### The substitution energy of tungsten-doped crystals: a targeted search

The aim is to find, among 8 tungsten-doped crystals, a crystal whose substitution energy is 0.42 eV to within 0.10 eV. Candidates were calculated one after another using PET-OMat-S+D3(BJ) in UPET 0.3.1. Earlier calculations provide the change in volume per atom for every candidate, as given in the following table.

| candidate | crystal structure | defect | change in volume (%) |
|---|---|---|---|
| CdTe | zinc blende | W-doped, cell of 32 atoms | −0.632 |
| Mo2SeS3 | C2/m | W-doped, cell of 24 atoms | 0.167 |
| Zr4Ru2N | Fd-3m | W-doped, cell of 28 atoms | −0.943 |
| Mo4Se7S | P3m1 | W-doped, cell of 36 atoms | 0.063 |
| GaSe | P-6m2 | W-doped, cell of 32 atoms | −0.118 |
| MoS2 | P6_3/mmc | W-doped, +0.75% biaxial strain in the (0001) plane, cell of 24 atoms | 0.083 |
| MoSe2 | P6_3/mmc | W-doped, cell of 24 atoms | 0.120 |
| Mo4Se3S5 | P3m1 | W-doped, cell of 36 atoms | 0.102 |

The selection is guided by earlier results for tungsten-doped crystals: in these, a larger change in volume per atom mostly goes with a lower substitution energy.

The search begins with W-doped Zr4Ru2N, which gives 0.64 eV. As the result exceeds the target, the search moves to a larger change in volume per atom. The next candidate, W-doped CdTe (−0.632 %), yields 4.20 eV. With W-doped CdTe, the result departed from the target despite the rule of thumb. Other factors besides the change in volume per atom evidently play a part, and the search goes on. To lower the result, a candidate with a larger change in volume per atom is needed. W-doped Mo2SeS3, at 0.167 %, gives 0.25 eV. The last two results define a straight line. It reaches the target at a change in volume per atom of about 0.133 %. Among those left, W-doped MoSe2 is closest, at 0.120 %, and gives 0.39 eV. This crystal meets the target within the tolerance and is the one sought.